Which pressure gives ScAl3 (Cu3Au type) a Fermi velocity of 7.36 ×10⁵ m/s? A result within 0.06 ×10⁵ m/s counts as a hit. Runs are made with PBE+D2 in Quantum ESPRESSO. The calculations can be done only at 0, 2.5, 5 and 10 GPa.

The first run is at 0 GPa. It gives 7.25 ×10⁵ m/s. The first run sits at one end of the available settings. Its value is too low. Settings on one side remain to be tried. Next comes 5 GPa, with a result of 7.84 ×10⁵ m/s. The results at 0 GPa and 5 GPa lie on either side of the target. A run at 2.5 GPa, between them, gives 7.57 ×10⁵ m/s. The settings 0 GPa and 2.5 GPa are neighbours. The target of 7.36 ×10⁵ m/s lies between their results. Neither result is within the tolerance. The closer one is 0 GPa, with 7.25 ×10⁵ m/s. A straight line between the two results reaches 7.36 ×10⁵ m/s at about 0.9 GPa.